## Adjusting biaxial strain in the (10-10) plane to reach a target band gap in LaCuO2 (R-3m)

At which biaxial strain in the (10-10) plane does LaCuO2 (R-3m) have a band gap of 2.549 eV, to within 0.004 eV? Calculations with PBEsol in CP2K 2026.2 are used to answer this. All structures come from an earlier relaxation with HSE06. We can run the calculations at -1.6, -0.8, 0, +0.8 and +1.6 %, and at no other settings.

At 0 %, the first result is 2.538 eV. Since the value is too low and a single run gives no direction, -0.8 % is tried next, with a result of 2.449 eV. Wrong direction. Turning to the other side, +0.8 % gives 2.558 eV. The search ends without a setting that meets the tolerance. Results for the neighbouring settings 0 % and +0.8 % bracket 2.549 eV, yet both miss it. Closest is +0.8 %, with 2.558 eV, and linear interpolation places the target near +0.44 %.